Which of 12 crystals that contain phosphorus has a bulk modulus of 80.9 GPa, within 2.0 GPa? We calculate the bulk modulus for one candidate at a time with PET-OMat-S in UPET.

Previous calculations provide the mean nearest-neighbour distance of each candidate. The table lists them.

```json
[
  {"candidate": "Al4In2As3P3 (P3m1)", "mean nearest-neighbour distance (Å)": 2.47},
  {"candidate": "AlGa2P3 (Imm2)", "mean nearest-neighbour distance (Å)": 2.38},
  {"candidate": "Ba2NaLiP2 (P-62m)", "mean nearest-neighbour distance (Å)": 3.04},
  {"candidate": "BeAl2SiP4 (I-42m)", "mean nearest-neighbour distance (Å)": 2.26},
  {"candidate": "Li3P (P6_3/mmc)", "mean nearest-neighbour distance (Å)": 2.48},
  {"candidate": "AlSb2P3 (I-4m2)", "mean nearest-neighbour distance (Å)": 2.54},
  {"candidate": "Ga4SbP3 (P-43m)", "mean nearest-neighbour distance (Å)": 2.44},
  {"candidate": "InBP2 (P3m1)", "mean nearest-neighbour distance (Å)": 2.13},
  {"candidate": "AlBP2 (P3m1)", "mean nearest-neighbour distance (Å)": 2.09},
  {"candidate": "Ga2InSbP2 (I-4m2)", "mean nearest-neighbour distance (Å)": 2.50},
  {"candidate": "Ba3NaP (P6_3/mmc)", "mean nearest-neighbour distance (Å)": 3.40},
  {"candidate": "In3AsP2 (I-4m2)", "mean nearest-neighbour distance (Å)": 2.60}
]
```

Earlier results for crystals that contain phosphorus suggest a rule. Those with a larger mean nearest-neighbour distance mostly show a lower bulk modulus, and this steers the choice. The first candidate is Ga2InSbP2. Its bulk modulus comes out as 56.3 GPa. The value is too low. InBP2, with a smaller mean nearest-neighbour distance of 2.13 Å, comes next and gives 80.1 GPa. This is the crystal the search was looking for.